Here the task is to find, among 10 crystals of space group C2/m, a crystal with a minimum direct gap of 3.2 eV, within 0.2 eV. The minimum direct gap is calculated in the unnamed code with r2SCAN, candidate by candidate. Earlier calculations give the formation energy of each candidate, as listed below.

| candidate | formation energy (eV/atom) |
|---|---|
| Sr2HfSnO6 | -3.078 |
| Tl2CuAuO2 | -0.450 |
| GaInAu2O4 | -1.224 |
| Zn2Pb3Te4Se | -0.428 |
| Cs2BiSbTe4 | -0.675 |
| ZrHfO4 | -3.734 |
| LaYO3 | -3.736 |
| Y6ScAlN8 | -1.809 |
| MgSiO3 | -3.027 |
| V2Cd2O7 | -2.172 |

The choice of candidates rests on earlier results for crystals of space group C2/m: in these, a higher formation energy usually comes with a smaller minimum direct gap. Y6ScAlN8 is taken first, with a result of 0.9 eV. The value falls short of the target, so the search moves to a lower formation energy, taking Sr2HfSnO6 (-3.078 eV/atom). Its result is 5.0 eV. The last two results, joined by a straight line, point to a formation energy of about -2.521 eV/atom. The next candidate is V2Cd2O7, whose formation energy of -2.172 eV/atom comes closest, and it gives 3.1 eV. With this result the search is complete after three runs, and this crystal is the one sought.